Dependence of the volume per atom of YB2 (P6/mmm) on share of Y replaced by Hf

For YB2 (P6/mmm), the aim is a volume per atom of 11.1 Å³ within 0.1 Å³, reached by varying the share of Y replaced by Hf. The runs use PET-OMAD-S in UPET 0.3.1. Calculations are available only at the settings 0, 33.3, 66.7 and 100 %.

Starting at 100 %, the calculation returns 9.8 Å³. The value from the first run, made at the end of the available range, is too low. The search accordingly moves to the settings that remain on one side, beginning with 66.7 %, which gives 10.4 Å³. A linear estimate from the last two results places the target near 28 %. The closest setting available, 33.3 %, yields 11.1 Å³. The setting 33.3 % satisfies the target, giving 11.1 Å³. In total, three runs were made.